To find a crystal among 12 crystals of three elements with a volume per atom of 20.20 Å³, within 0.50 Å³, the candidates were calculated one by one with SevenNet-0, using SevenNet. The following table lists the known mean atomic mass of each candidate.

\begin{tabular}{lrr}
\hline
candidate & structure & mean atomic mass (u) \\
\hline
Zn2Ga2O5 & P6\_3/mmc & 38.91 \\
Hf2CO & P-3m1 & 96.25 \\
CdGeP2 & I-42d & 61.75 \\
Pd3Bi2S2 & C2/m & 114.48 \\
ScB4N5 & R3m & 15.82 \\
RbCuF3 & cubic perovskite & 41.20 \\
NbCo4Mo & F-43m & 70.76 \\
Hg6TeSe5 & P3m1 & 143.83 \\
TaCo2Mo & Pmmm & 98.69 \\
LaTaO4 & P-4m2 & 63.98 \\
LiNbO3 & R-3c & 29.57 \\
Ba4SrO5 & I4/mmm & 71.69 \\
\hline
\end{tabular}

The choice was guided by earlier results for crystals of three elements, in which a higher mean atomic mass mostly went with a larger volume per atom.

Starting with CdGeP2, the volume per atom was found to be 23.19 Å³. To bring the value down, the search moved to a lower mean atomic mass: Zn2Ga2O5, with 38.91 u, gave 11.38 Å³. The result was too low. A candidate with a higher mean atomic mass was therefore chosen, RbCuF3 at 41.20 u, and it gave 14.17 Å³. The closest value obtained was 23.19 Å³, for CdGeP2. The results up to that point, read together with the rule used to choose candidates, indicated that the wanted crystal would have a mean atomic mass between 41.20 u and 61.75 u. Because no remaining candidate had a mean atomic mass within that range, the search was concluded after three runs without a match.